Finding the biaxial strain in the (001) plane that gives GaB4P5 (Cm) a chosen mean nearest-neighbour distance

At what biaxial strain in the (001) plane is the mean nearest-neighbour distance of GaB4P5 (Cm) equal to 2.0056 Å, within 0.0010 Å? PBEsol calculations in VASP 6.6.1 give the answer. Calculations can be done at -1.2, 0, +1.2 and +2.4 % and at no other setting.

Starting at -1.2 % gives 1.9873 Å. So far the result is too low. Because stretching a crystal usually moves its atoms apart, the search moves to 0 %, which gives 1.9971 Å.

By a straight line through the last two points, the target lies at about +1.0 %. +1.2 % is the nearest setting and gives 2.0053 Å. This meets the target of 2.0056 Å within the tolerance, and the search ends after three runs.